### Search over pressure for the lattice parameter a of TaVO5 (P2/m)

This search looks for the pressure at which the lattice parameter a of TaVO5 (P2/m) comes to 6.062 Å, to within 0.010 Å. LDA calculations, run in SIESTA 5.4.2. The grid of settings is fixed at 0, 5, 10 and 15 GPa, so every run has to use one of these.

Run 1: 5 GPa, result 6.225 Å. Current result: too high. Because pressure usually shortens the lattice parameters, 10 GPa is the setting to try next. The run gives 6.131 Å. Straight-line estimate: 13.7 GPa. Next run at 15 GPa, the nearest available, returns 6.064 Å. This result is close enough to 6.062 Å, and the search ends.